A search over strain along [010] under uniaxial stress for a chosen band gap of Li5PS4Cl2 (Amm2)

The aim was to find the strain along [010] under uniaxial stress at which the band gap of Li5PS4Cl2 (Amm2) reached 2.46 eV, within 0.01 eV. This was done with rev-vdW-DF2 calculations in CP2K. Runs were possible at -1.5, -0.75, 0, +0.75 and +1.5 % and at no intermediate or further settings.

At 0 %, the first run gave 2.53 eV. The value lay above the target, but one run did not indicate the direction of change. A second run at -0.75 % gave 2.49 eV. A linear estimate from the last two runs put the target at about -1.31 %, so the next run was made at the nearest available setting, -1.5 %. It gave 2.47 eV. That value was close enough to 2.46 eV, and no further runs were made. In total the search took three runs.